We looked for a crystal with a formation energy of −2.18 eV/atom, give or take 0.08 eV/atom, among 14 crystals that contain tungsten. Candidates were calculated one by one with PBEsol in ABINIT 10.8.3. For each candidate, the mean atomic mass is already available:

| candidate | structure | mean atomic mass (u) |
|---|---|---|
| VW2MoC4 | Pmm2 | 70.3 |
| Li3WF6 | Fm-3m | 31.9 |
| TaNb2W | F-43m | 137.7 |
| LiWO2 | R-3m | 55.7 |
| Ta3W5 | Im-3m | 182.8 |
| Re2W | Fmmm | 185.4 |
| NiW | R-3m | 121.3 |
| TaWCN | Cm | 97.7 |
| RuW7 | P-4m2 | 173.5 |
| TiCo6W | P-6m2 | 73.2 |
| Nb3W5 | Im-3m | 149.7 |
| TiW7 | Im-3m | 166.8 |
| Ti3WSi4 | Pmm2 | 55.0 |
| WMo | Cmme | 139.9 |

Since earlier results for crystals that contain tungsten show a higher mean atomic mass mostly going with a higher formation energy, the search follows that pattern when choosing candidates.

1. Starting with VW2MoC4, we get −0.22 eV/atom.
2. Too high. We move to a lower mean atomic mass and try Li3WF6 (31.9 u), which gives −2.14 eV/atom.

So this is the crystal we were looking for.